Which of 10 crystals of space group Pm that contain carbon has a longitudinal speed of sound of 8.7 km/s, within 0.1 km/s? To answer this, the longitudinal speed of sound was calculated one candidate at a time using PET-OMat-S in UPET. The mean atomic mass of every candidate is already known and is listed in the table below.

| candidate | mean atomic mass (u) |
|---|---|
| CrMo3CN3 | 49 |
| Ta7NbC2N2 | 118 |
| Ta2WCN2 | 98 |
| Zr2TaNbC2N2 | 64 |
| HfSiC2 | 58 |
| Ta5Nb3C2N2 | 103 |
| TaSiC2 | 58 |
| Ta3CrCN3 | 81 |
| VSiC2 | 26 |
| Zr3Hf3C2N4 | 74 |

Since earlier results for crystals of space group Pm that contain carbon show that a higher mean atomic mass generally comes with a lower longitudinal speed of sound, this was used as a guide in the search.

The first candidate is CrMo3CN3, whose longitudinal speed of sound comes out as 8.3 km/s.

Because the last result is too low, VSiC2 was taken next, as its mean atomic mass of 26 u is lower, and the calculation gives 8.7 km/s.

This is close enough to the target of 8.7 km/s, so this crystal is the one that was sought, found after two runs.